At which biaxial strain in the (0001) plane does the band gap of BN (P6_3/mmc) reach 3.378 eV, within 0.010 eV? We answer this with LDA calculations in Elk 10.4.9. Before the calculations, each structure was relaxed using rev-vdW-DF2. The calculations can be set up for the following settings and no others: -0.75, 0, +0.75 and +1.5 %.

We start at -0.75 % and obtain 3.415 eV. The first result, taken at an end of the range, was too high. This leaves only one direction open. Running with 0 % gives 3.356 eV. Between the neighbouring settings -0.75 % and 0 % the result passes the target of 3.378 eV, yet neither falls within the tolerance. The closer one is 0 %, at 3.356 eV. By linear interpolation the target would be reached at about -0.28 %.